The goal is to find, among 11 crystals that contain phosphorus, a crystal with a minimum direct gap of 1.1 eV. A deviation of 0.1 eV is accepted. The minimum direct gap of each candidate is computed separately with mBJ in VASP. The crystal structures were relaxed beforehand with PBEsol.

The table below lists the mean atomic mass of each candidate, which is already known.

| candidate | structure | mean atomic mass (u) |
|---|---|---|
| Al5As2P3 | I-4m2 | 37.8 |
| Sn2Pb4P2O13 | Imm2 | 63.6 |
| Al3InP4 | P-43m | 40.0 |
| GaPN2O | Cm | 28.9 |
| AlGaSbP | Pmm2 | 62.4 |
| Mg6SbPN2 | P4/mmm | 32.7 |
| Al3SbAsP | P3m1 | 51.4 |
| Ga2BP3 | I-4m2 | 40.5 |
| AlGaInP3 | P3m1 | 50.7 |
| Li2BiPO6 | R3 | 35.0 |
| Al3AsP2 | P3m1 | 36.3 |

For crystals that contain phosphorus, earlier results link the mean atomic mass and the minimum direct gap. Where the mean atomic mass is higher, the minimum direct gap is mostly smaller. This guides the selection.

The calculation for Li2BiPO6 comes first. It yields 2.6 eV. This is too high. A crystal with a higher mean atomic mass is next: AlGaInP3, with 50.7 u. It gives 2.0 eV. Too high, so we move to a higher mean atomic mass. The candidate is AlGaSbP, at 62.4 u. The calculation yields 1.1 eV. This matches the target of 1.1 eV within the tolerance. It is the crystal that was sought.